Among 9 crystals of space group Pm that contain chlorine, the crystal with a formation energy of -0.283 eV/atom, within 0.040 eV/atom, was searched for by calculating candidates individually with rev-vdW-DF2 in VASP.

The volume per atom of each candidate, as obtained in earlier calculations, appears in the table below.

```
candidate     volume per atom (Å³)
Sn4AsS2Cl                    26.04
Ge2Sn2AsS2Cl                 24.26
Bi4Se3SCl4                   27.61
Ge3SnAsS2Cl                  23.58
Be4IBr6Cl                    26.69
WMoCl4O4                     23.80
Ge4AsS2Cl                    22.27
GeSn3AsS2Cl                  25.00
Bi4SeS3Cl4                   26.37
```

The selection relied on a trend seen in earlier results for crystals of space group Pm that contain chlorine, in which a larger volume per atom usually accompanies a lower formation energy.

The search started with Be4IBr6Cl, yielding -1.239 eV/atom. The result lies below the target. The next candidate, WMoCl4O4, has a smaller volume per atom (23.80 Å³) and gave -1.677 eV/atom. The result for WMoCl4O4 moved away from the target, contrary to the rule of thumb, which indicates that the volume per atom is not the only factor. The search was nevertheless continued. Since the value was too low, Ge4AsS2Cl was calculated next, its volume per atom of 22.27 Å³ being smaller. The result was -0.290 eV/atom. As the value lies within the tolerance, this is the crystal sought, found after three runs.